### Finding the isotropic strain that gives PbS (rock salt) a chosen shortest interatomic distance

This protocol describes a search for the isotropic strain at which the shortest interatomic distance of PbS (rock salt) equals 3.061 Å within 0.004 Å. All runs use r2SCAN in the unnamed code. Keep in mind that calculations are possible at 0, +0.5, +1, +1.5, +2, +2.5 and +3 % and at no other settings.

We begin with +0.5 %, which yields 3.002 Å. Known from physics: stretching the lattice lengthens the bonds. With the current value too low, the search moves to +2 % and obtains 3.047 Å. From a linear estimate through the two most recent runs, the target should lie at about +2.47 %. The next run is at +2.5 %, the nearest available setting, and gives 3.062 Å. That is close enough to the target, and no further run is needed.